SrZn2P2 (P-3m1): adjusting pressure to reach a given band gap

For SrZn2P2 (P-3m1) I look for the pressure that brings the band gap to 1.046 eV within 0.007 eV. The runs are r2SCAN calculations done in GPAW. The structures used here had been relaxed beforehand with PBEsol, not with the method of the calculations themselves. The available settings are limited to 0, 3, 6 and 12 GPa. No other settings can be run.

I start at 6 GPa and obtain 1.013 eV. That is too low, and one run does not show which way to go, so I make a second run at 0 GPa. It gives 1.088 eV. Drawing a straight line through the two latest results, I expect the target at roughly 3.4 GPa. The nearest setting I can use is 3 GPa. It gives 1.050 eV. This result lies close enough to 1.046 eV, and the search ends after three runs.

Below, in order of execution, are all the runs covered in this entry.

| pressure (GPa) | band gap (eV) |
|---|---|
| 6 | 1.013 |
| 0 | 1.088 |
| 3 | 1.050 |